Calculations with PBEsol, performed in VASP 6.6.1, are used to determine the share of In replaced by Ga at which Y2Sc2In3N7 (Imm2) attains a density of 6.396 g/cm³, within 0.030 g/cm³. The admissible settings for a run are limited to 0, 33.3, 66.7 and 100 %.

The initial run is made at 100 % and gives 5.958 g/cm³. The value from the first run was too low, and that run already used an extreme setting. So the search can only go one way. 33.3 % comes next and gives 6.403 g/cm³. As this is within the tolerance of the target value, no further runs were made. The search required two runs. An interpolation between the runs gives about 34.3 % for exactly 6.396 g/cm³.